**The biaxial strain in the (010) plane at which AlGaO3 (Cm) reaches a given band gap**

Let us ask at what biaxial strain in the (010) plane the band gap of AlGaO3 (Cm) equals 3.133 eV, allowing a tolerance of 0.020 eV. The answer comes from calculations with PBE, made in ABINIT. Calculations are available only at the following settings: -3, -2, -1 and 0 %.

A first calculation at 0 % yields 2.995 eV.

A value that is too low at the very edge of the range leaves only one side to search. Of the settings on that side, −1 % comes next. It gives 3.121 eV. The target of 3.133 eV is thus met within the tolerance, and the search ends.